Search among crystals that contain hafnium by density

Among 11 crystals that contain hafnium, the aim is a density of 7.232 g/cm³ within 0.300 g/cm³. Candidates are calculated one after another with PBE in Quantum ESPRESSO. For each candidate, the table gives the known mean atomic mass.

```
candidate   structure  mean atomic mass (u)
HfVAlC          P-3m1                 67.11
Ba2HfNbO6      P4/mmm                 64.21
HfSi2N4            Pm                 41.53
ZrHfSi4          Amm2                 63.68
Hf4WC5           R-3m                 95.79
ZrHfTiGeO8        I-4                 43.18
HfTaWC3          I4mm                 96.55
ZrHfTiN3         P3m1                 59.93
HfTiO4         I4_1md                 48.39
MgHf2O5          Cmcm                 57.66
HfSi2O6            C2                 36.74
```

Since earlier results for crystals that contain hafnium show a higher density mostly where the mean atomic mass is higher, the candidates are chosen with this in mind.

A first calculation, for HfVAlC, yields a density of 7.710 g/cm³.

Too high. Moving to a lower mean atomic mass, the next choice is ZrHfSi4 (63.68 u), which yields 6.367 g/cm³.

This is too low, so a crystal with a higher mean atomic mass comes next: Ba2HfNbO6, whose mean atomic mass is 64.21 u. It gives 7.372 g/cm³.

At 7.372 g/cm³, the value for Ba2HfNbO6 meets the target of 7.232 g/cm³, found after three runs.